The strain along [010] under uniaxial stress is varied until the volume per atom of Sc2S3 (C2/m), calculated with SevenNet-0+D3(BJ) in SevenNet, lies within 0.01 Å³ of 20.34 Å³. Calculations are available only at -1, -0.5, 0, +0.5 and +1 %.

A first run at 0 % yields 20.39 Å³. So far the result is too high, and stretching a crystal usually gives it more volume. The search therefore continues with −1 %, giving 20.29 Å³.

The last two runs, joined by a straight line, point to about −0.50 %. At −0.5 %, the nearest available setting, the value is 20.34 Å³. That lies close enough to the target of 20.34 Å³, and the search stops here.